**Searching crystals of space group F-43m for a target Debye temperature**

The aim is to find, among 11 crystals of space group F-43m, one with a Debye temperature of 362.1 K (tolerance 10.0 K). Candidates are calculated one by one using PET-OMat-S in UPET.

For each candidate, the mean nearest-neighbour distance is already known from earlier calculations and is given here.

<table>
<tr><th>candidate</th><th>mean nearest-neighbour distance (Å)</th></tr>
<tr><td>SiGeO4</td><td>1.634</td></tr>
<tr><td>Fe2CoGe</td><td>2.475</td></tr>
<tr><td>TaNbW2</td><td>2.809</td></tr>
<tr><td>TaMnAlCo</td><td>2.571</td></tr>
<tr><td>Li2CuSn</td><td>2.725</td></tr>
<tr><td>MgHfTlAg</td><td>3.007</td></tr>
<tr><td>MgTiTlAg</td><td>2.945</td></tr>
<tr><td>Li2AlPd</td><td>2.640</td></tr>
<tr><td>MgZrTlAg</td><td>3.019</td></tr>
<tr><td>AlGa6InSb8</td><td>2.705</td></tr>
<tr><td>ZnCo4CuS8</td><td>2.265</td></tr>
</table>

Earlier results for crystals of space group F-43m show that those with a larger mean nearest-neighbour distance mostly have a lower Debye temperature, and this guided the choice of candidates.

The search begins with MgTiTlAg, whose Debye temperature comes out at 212.2 K. To bring the value up, a candidate with a smaller mean nearest-neighbour distance is needed. Fe2CoGe, whose mean nearest-neighbour distance is 2.475 Å, gives 458.6 K. Draw a straight line through the last two results. It reaches the target near a mean nearest-neighbour distance of 2.659 Å. The closest remaining candidate is Li2AlPd (2.640 Å), and it gives 356.3 K. This crystal meets the target within the tolerance, and the search finished after three runs.